**Target mean nearest-neighbour distance in crystals of three elements: a candidate search**

Which of 13 crystals of three elements has a mean nearest-neighbour distance of 2.565 Å, within 0.030 Å? This was determined by calculating the mean nearest-neighbour distance of one candidate at a time in VASP 6.6.1 with rev-vdW-DF2. The mean atomic mass is already known for every candidate and is listed below.

```
candidate  structure  mean atomic mass (u)
AlBAs2          Pmma                 46.91
Ge2TeS        Pmc2_1                 76.23
LaAl3Ag         I4mm                 65.55
GeSnO2          Imma                 55.83
Pd2TeSe3          Pc                 96.23
Ga4Te5Se          Cm                 99.59
CdPb3O4         P4mm                 99.75
In2Pb2Se5      P-3m1                115.43
ReSnS4          P3m1                 72.19
TaMoO4            Pm                 56.82
AlB3As4         Pmm2                 44.89
ScBN2           Pmm2                 20.95
CuAgSn2         P4mm                102.21
```

Since earlier results for crystals of three elements show that a larger mean nearest-neighbour distance is mostly found together with a higher mean atomic mass, the candidates were chosen accordingly.

A first calculation for Ga4Te5Se yields 2.728 Å.

Too high a value is obtained, so the search moves to a lower mean atomic mass. Pd2TeSe3, at 96.23 u, gives 2.570 Å.

The result lies within tolerance, so this is the crystal being searched for.